# Dependence of the band gap of HfBrN (single layer) on biaxial strain in its plane

Calculations with PBE0@PBE in GPAW are used to find the biaxial strain in its plane at which HfBrN (single layer) has a band gap of 3.780 eV, within 0.010 eV. The calculations were performed on structures relaxed in advance with PBEsol. Only the settings 0, +1, +2 and +3 % are available for runs.

The initial calculation is performed at 0 % and yields 3.980 eV. +1 % was chosen next and gave 3.880 eV. It was selected because the first run, made at an extreme setting, gave a value that was too high, which leaves only the settings on one side. A linear estimate from the last two runs places the target at about +2.0 %. The run is made at +2 %, the nearest available setting, and gives 3.781 eV. This is within the tolerance, and the search ends after three runs.